Target mean nearest-neighbour distance of WMoTe2Se2 (P3m1): search over biaxial strain in the (0001) plane

The biaxial strain in the (0001) plane at which the mean nearest-neighbour distance of WMoTe2Se2 (P3m1) comes to 2.627 Å, within 0.001 Å, is sought. Calculations were performed with rev-vdW-DF2 in VASP 6.6.1. No settings other than -2, -1, 0, +1 and +2 % were considered in the calculations.

First, a run at 0 % is performed, giving 2.613 Å.

The next run used +1 %, which gave 2.620 Å. This setting was chosen on the side indicated by physics, since stretching a crystal usually moves its atoms apart and the preceding value was too low.

The target is estimated at about +2.0 % by a straight line through the two latest runs. The nearest setting that can be used is +2 %, and it gives 2.627 Å.

This value lies within the tolerance, so the search was concluded after three runs.